### Finding the biaxial strain in the (0001) plane that gives Al2CuAg (P-6m2) the wanted density

The question is at which biaxial strain in the (0001) plane the density of Al2CuAg (P-6m2) comes to 6.12 g/cm³, within 0.01 g/cm³. It is settled by PBE calculations run in SIESTA 5.4.2. The settings open to us are limited to -1.5, -1, -0.5 and 0 %.

Starting at 0 %: 6.04 g/cm³. Stretching a crystal usually lowers its density. With the current value too low, that points to -0.5 %, which gives 6.08 g/cm³. By a straight line through the last two points, the target lies at about -1.00 %. The run at -1 %, the closest setting available, gives 6.13 g/cm³. This is within the tolerance, so the search ends.